At which strain along [001] under uniaxial stress does ScTaSi2O8 (I-4m2) attain a band gap of 3.99 eV, to within 0.01 eV? This was determined from r2SCAN calculations performed with VASP 6.6.1. All structures used here were relaxed beforehand with PBE. Calculations are available only at the following settings: -2, -1, 0, +1 and +2 %.

At 0 %, the calculation gives 4.03 eV.
As the result lies above the target and a single run does not indicate which way to proceed, we tried +2 %, which gives 3.95 eV.
The straight line through the last two points meets the target at roughly +1.0 %. We therefore ran +1 %, the nearest available setting, and obtained 3.99 eV.
The tolerance is thus satisfied, and the search terminates after three runs.

For reference, all calculations are collected below in the sequence in which they were carried out.

<table>
<tr><th>strain (%)</th><th>band gap (eV)</th></tr>
<tr><td>0</td><td>4.03</td></tr>
<tr><td>2</td><td>3.95</td></tr>
<tr><td>1</td><td>3.99</td></tr>
</table>